A crystal with a given basal-plane Drude plasma energy among elemental crystals

Which of 12 elemental crystals has a basal-plane Drude plasma energy of 6.324 eV, within 0.200 eV? The basal-plane Drude plasma energy is calculated one candidate at a time with PBEsol in the unnamed code.

Earlier calculations give the volume per atom for each candidate. These values are listed below.

| candidate | volume per atom (Å³) |
|---|---|
| Ru (R-3m) | 13.36 |
| Li (R-3m) | 20.21 |
| Pd (P6_3/mmc) | 14.58 |
| Cu (hcp) | 11.33 |
| Sc (hcp) | 23.63 |
| Al (I4_1/amd) | 18.75 |
| Y (R-3m) | 30.94 |
| Pt (hcp) | 15.13 |
| Lu (hcp) | 27.52 |
| Y (P6_3/mmc) | 30.83 |
| Rh (P6_3/mmc) | 13.53 |
| Au (R-3m) | 17.03 |

The choice is guided by earlier results for elemental crystals. In these, the basal-plane Drude plasma energy is mostly lower where the volume per atom is larger.

The search begins with Lu. The calculated basal-plane Drude plasma energy is 3.720 eV.

Too low. Next is Li, whose volume per atom is smaller at 20.21 Å³. The result is 6.502 eV.

This meets the target of 6.324 eV. The search ends here.